It is to be found which of 12 crystals that contain tin reaches a formation energy of -1.908 eV/atom to within 0.100 eV/atom. For this, vdW-DF-C09 calculations in SIESTA 5.4.2 are run on one candidate at a time. Each candidate is listed below with its mean atomic mass, which was known beforehand.

\begin{tabular}{lrr}
\hline
candidate & structure & mean atomic mass (u) \\
\hline
Cd4SnS5 & R-3m & 73 \\
MgGe2SnO7 & C2 & 36 \\
SrHfSnPbO6 & P4/mmm & 69 \\
Ba2SnPbO6 & P4/mmm & 70 \\
Si2GeSn5 & Cm & 90 \\
GeSnBi4Se8 & C2/m & 119 \\
SnS & rock salt & 75 \\
SiSn & Cm & 73 \\
SrNb2SnO6 & P4/mmm & 49 \\
NiSnP2Se6 & C2 & 71 \\
NiAu2PdSn4 & P-3m1 & 129 \\
MoSnTe4 & P3m1 & 121 \\
\hline
\end{tabular}

In choosing candidates, use is made of earlier results for crystals that contain tin, in which a higher formation energy was mostly found where the mean atomic mass was higher. A first calculation was made for Cd4SnS5, giving -0.724 eV/atom. The last result lies above the target, which points to a crystal with a lower mean atomic mass. MgGe2SnO7, at 36 u, produces -1.924 eV/atom. With this result, the crystal sought is identified, and the search is stopped.